Searching crystals of four elements for a target formation energy

We searched 12 crystals of four elements for one with a formation energy of −2.99 eV/atom, within 0.10 eV/atom. Each candidate was calculated in turn with PBEsol in VASP. Earlier calculations provide the volume per atom for all candidates. The table lists them.

| candidate | structure | volume per atom (Å³) |
|---|---|---|
| TiTa2VC2 | P3m1 | 12.7 |
| NbW2Si5Sn | Cm | 14.7 |
| SrMgTi2O6 | I-42m | 10.9 |
| VMnBi2Br2 | Pm | 25.2 |
| MgZrAl2O6 | Pmma | 9.5 |
| Zr2AlTlO6 | Amm2 | 17.8 |
| BaZrAl2O6 | I-42m | 10.7 |
| Ga2W2BC | Amm2 | 12.6 |
| Zr2TaSiC2 | P3m1 | 14.0 |
| ZnAlInSe4 | I-4 | 24.9 |
| TiCo6Si5Ge | P-6m2 | 11.6 |
| Co3Pd3Si2Ge | P-6 | 12.5 |

For crystals of four elements, earlier results show that the formation energy is mostly higher where the volume per atom is larger. The search made use of this. We began with Zr2AlTlO6, which gives −2.68 eV/atom. To lower the result, we chose NbW2Si5Sn, whose volume per atom is smaller (14.7 Å³). This gives −0.32 eV/atom. The result for NbW2Si5Sn runs against the expected trend. So the volume per atom does not fully determine the outcome. To lower the result, we chose MgZrAl2O6, whose volume per atom is smaller (9.5 Å³). This gives −3.10 eV/atom. A straight line through the last two results points to a volume per atom near 9.7 Å³. The nearest candidate left is BaZrAl2O6 (10.7 Å³), and it gives −3.02 eV/atom. The result lies within the tolerance. This crystal is the one sought for a target of −2.99 eV/atom, found after four runs.